# Finding the biaxial strain in the (001) plane that gives NaF (rock salt) the band gap I want

The question is at which biaxial strain in the (001) plane the band gap of NaF (rock salt) reaches 6.24 eV, within 0.01 eV, and PBEsol calculations in VASP are used to find it. Only -1.6, -0.8, 0, +0.8 and +1.6 % are available as settings for the runs.

Starting at 0 %, the calculation yields 6.18 eV.
The result lies below the target, and a second run at -0.8 % is needed to see which way the value moves. It comes out at 6.25 eV.
That falls within the tolerance, so no further runs are needed.